Adjusting the strain along [001] under uniaxial stress to set the volume per atom of SnPbTeSe (P4/mmm)

The aim here is to find the strain along [001] under uniaxial stress at which SnPbTeSe (P4/mmm) has a volume per atom of 31.5 Å³, to within 0.1 Å³, using r2SCAN in VASP. The calculations are limited to a fixed set of settings, namely -3, -1.5, 0, +1.5 and +3 %.

Our first run is at 0 % and gives 31.1 Å³. It is well established that stretching a crystal usually gives it more volume. With the current value too low, the sensible next choice is +1.5 %, and it yields 31.5 Å³. The result falls within the tolerance, which completes the search in two runs.